## Crystals that contain titanium: search by minimum direct gap

The task is to find, among 9 crystals that contain titanium, one with a minimum direct gap within 0.070 eV of 2.366 eV. Each candidate requires a separate optB88-vdW calculation in SIESTA 5.4.2.

Values of mean nearest-neighbour distance for the candidates, from earlier calculations:

| candidate | structure | mean nearest-neighbour distance (Å) |
|---|---|---|
| TiC2O6 | C222 | 1.437 |
| SrTi2PbO6 | P4/mmm | 2.134 |
| Sr3Ti2SnO9 | P4/mmm | 2.137 |
| Ti3GeO8 | Cm | 1.860 |
| CaTiO3 | cubic perovskite | 2.096 |
| CaTiO3 | R-3 | 1.971 |
| TiO2 | P4_2/mnm | 1.961 |
| Ca3Ti2SnO9 | P4/mmm | 2.107 |
| Hf2TiO6 | C222 | 1.876 |

Among crystals that contain titanium, a larger mean nearest-neighbour distance has in earlier results mostly gone with a smaller minimum direct gap. The choice of candidates follows this rule.

Calculation begins with Sr3Ti2SnO9, which gives 2.260 eV. The value is below the target, which calls for a smaller mean nearest-neighbour distance. Ca3Ti2SnO9, at 2.107 Å, gives 2.400 eV. With this result the crystal matches the target of 2.366 eV within the tolerance, and the search stops.